Using Quantum ESPRESSO with r2SCAN, 9 crystals that contain magnesium are screened one at a time for a minimum direct gap of 2.26 eV, within 0.10 eV. Before these calculations, all structures were relaxed using PBE.

Already available for all candidates is the mean atomic mass, shown below.

```
candidate         mean atomic mass (u)
MgSiN2 (P3m1)                       20
MgSiN2 (Pna2_1)                     20
Mg2SiO4 (I4/mmm)                    20
SrMgZnN2 (P2/c)                     41
Mg2Zn2CdO5 (R3m)                    37
Mg3Zn5O8 (C2)                       33
MgCd2S3 (P6_3mc)                    58
MgSiP2 (Pna2_1)                     29
MgZn2O3 (P6_3mc)                    34
```

Within crystals that contain magnesium, the mean atomic mass and the minimum direct gap have tended to move in opposite directions: those with a higher mean atomic mass mostly have a smaller minimum direct gap. This informs the choice. Mg2SiO4 was calculated first and gives 5.04 eV. Too high. Moving to a higher mean atomic mass, the next candidate is Mg2Zn2CdO5 (37 u), which gives 1.27 eV. Linear estimate from the last two results: a mean atomic mass of about 33 u. The closest candidate left is Mg3Zn5O8, at 33 u, which yields 2.16 eV. That matches the target of 2.26 eV, and the search ends after three runs.